Matching a prescribed volume per atom within a set of crystals of three elements

I want to find, among 11 crystals of three elements, one with a volume per atom of 26.86 Å³, within 0.60 Å³. I compute the candidates one after another with PET-OMat-S in UPET. For every candidate I already have the mean atomic mass:

\begin{tabular}{lrr}
\hline
candidate & structure & mean atomic mass (u) \\
\hline
Sc3InN4 & P2\_1/m & 38.21 \\
In2SbAs & F-43m & 106.58 \\
AgPd2Sn & P-6m2 & 109.86 \\
Pt3TeO6 & R3 & 80.88 \\
TiIn3C3 & P6\_3/mmc & 61.19 \\
MoGe2C3 & P6\_3mc & 46.21 \\
TiSi3O8 & Immm & 21.68 \\
Fe5NiO8 & R-3m & 33.28 \\
BaHfAs2 & R-3m & 116.42 \\
HfTiN & Pm & 80.12 \\
TaNb4C5 & P-6m2 & 61.26 \\
\hline
\end{tabular}

Guide for the search: among crystals of three elements, earlier results show that a higher mean atomic mass mostly comes with a larger volume per atom. Run 1: MoGe2C3, with a volume per atom of 12.51 Å³. The value is below the target. I move to AgPd2Sn, whose mean atomic mass is higher (109.86 u), and obtain 19.97 Å³. Too low. The next candidate has a higher mean atomic mass: BaHfAs2 (116.42 u). The result is 26.96 Å³. This crystal is the one I was looking for, so the search ends here.